This search finds the biaxial strain in the (001) plane for which the density of SiO2 (rutile) equals 4.382 g/cm³ within 0.010 g/cm³. Calculations: non-SCC DFTB, DFTB+. The available settings are -0.8, 0, +0.8 and +1.6 %. No other settings can be run.

A first calculation at 0 % returns 4.446 g/cm³. Because stretching a crystal usually lowers its density, a result that is too high calls for a move toward +1.6 %. That run gives 4.320 g/cm³.

The linear estimate is about +0.81 %. We use +0.8 %, the nearest setting, and obtain 4.382 g/cm³. The value is close enough. The search ends after three runs.